# Tuning the density of ScS (rock salt) by pressure

We search for the pressure that brings the density of ScS (rock salt) to 3.75 g/cm³, with a tolerance of 0.01 g/cm³. Each run uses PBEsol in ABINIT. The calculations can be set up for the following settings and no others: 0, 2, 4 and 8 GPa.

At 4 GPa, the first calculation yields 3.88 g/cm³. It is known that pressure raises the density. The value so far is too high, so the next run uses 0 GPa, with a result of 3.75 g/cm³. This meets the target of 3.75 g/cm³ within the tolerance, and the search stops.